## Finding the strain along [0001] under uniaxial stress that gives VTe2 (CdI2 type) the wanted density

Here's a search for the strain along [0001] under uniaxial stress at which VTe2 (CdI2 type) has a density of 7.010 g/cm³ (tolerance 0.006 g/cm³). All runs are LDA, done in CP2K 2026.2. The calculations can only be done at 0, +1, +2 and +3 %. Any answer has to come from that set.

The first run, at 0 %, gives 7.135 g/cm³.

The value so far is too high. Since stretching a crystal usually lowers its density, the next setting to try is +2 %, which gave 7.052 g/cm³.

The linear estimate from the last two runs is about +3.0 %. I used the nearest available setting, +3 %, and got 7.011 g/cm³.

Good enough, as it's inside the tolerance, and the search ends there.